Which of 12 crystals that contain molybdenum has a formation energy of -2.745 eV/atom, within 0.040 eV/atom? The formation energy is calculated for one candidate at a time, with PBEsol in the unnamed code.

Known volumes per atom from earlier calculations, listed by candidate:

```json
[
  {"candidate": "YNbMo2", "structure": "P2/m", "volume per atom (Å³)": 18.383},
  {"candidate": "TiAl4Mo", "structure": "C2/m", "volume per atom (Å³)": 15.178},
  {"candidate": "CrMoP2", "structure": "P-6m2", "volume per atom (Å³)": 13.047},
  {"candidate": "TaWMoP3", "structure": "Amm2", "volume per atom (Å³)": 14.612},
  {"candidate": "Mo3P2C", "structure": "R32", "volume per atom (Å³)": 12.834},
  {"candidate": "HfNi2MoSi8", "structure": "P2/m", "volume per atom (Å³)": 14.704},
  {"candidate": "Nb3MoN4", "structure": "Pmm2", "volume per atom (Å³)": 10.278},
  {"candidate": "IrMo", "structure": "Pmma", "volume per atom (Å³)": 14.517},
  {"candidate": "Ti2NbMoN2", "structure": "Imm2", "volume per atom (Å³)": 12.511},
  {"candidate": "Sr2MgMoO6", "structure": "I4/m", "volume per atom (Å³)": 12.163},
  {"candidate": "WMoSi2Ge2", "structure": "I4_1md", "volume per atom (Å³)": 14.085},
  {"candidate": "NbMo2", "structure": "P-3m1", "volume per atom (Å³)": 15.955}
]
```

Earlier results for crystals that contain molybdenum show a trend. Those with a larger volume per atom mostly have a higher formation energy. This guides the choice of the next candidate.

1. First: CrMoP2. Result: -0.654 eV/atom.
2. The value is too high, so the search moves to a smaller volume per atom. Sr2MgMoO6 has 12.163 Å³, and its result is -2.735 eV/atom.

The target was -2.745 eV/atom. This crystal meets it. No further candidates are needed.